## On the pressure required for a given band gap of CaAlSiH (P3m1)

The aim is to find the pressure at which the band gap of CaAlSiH (P3m1) equals 0.57 eV, within a tolerance of 0.01 eV. The calculations use r2SCAN in the unnamed plane-wave code. The set of settings at which calculations were possible is limited to -2, -1, 0, 0.3, 0.7, 1.5, 3, 5, 7.5 and 10 GPa.

A first run is made at 0 GPa, giving 0.64 eV. The value lies above the target. To establish the direction in which to proceed, a second run is made at 0.3 GPa, with the result 0.63 eV. The last two results, joined by a straight line, indicate a setting of about 2.10 GPa. The next run uses the closest available value, 1.5 GPa, and gives 0.59 eV. Although the previous step brought the value closer to the target, it did not go far enough. The next run is made further on, at 5 GPa, and yields 0.51 eV. On a linear estimate from the last two points, the target should be reached at roughly 2.38 GPa. At 3 GPa, the nearest setting available, the calculation gives 0.56 eV. This lies within the tolerance around the target of 0.57 eV, and the search ends after five runs.

All of the calculations mentioned in the preceding paragraphs are summarised below in chronological order.

| pressure (GPa) | band gap (eV) |
|---|---|
| 0 | 0.64 |
| 0.3 | 0.63 |
| 1.5 | 0.59 |
| 5 | 0.51 |
| 3 | 0.56 |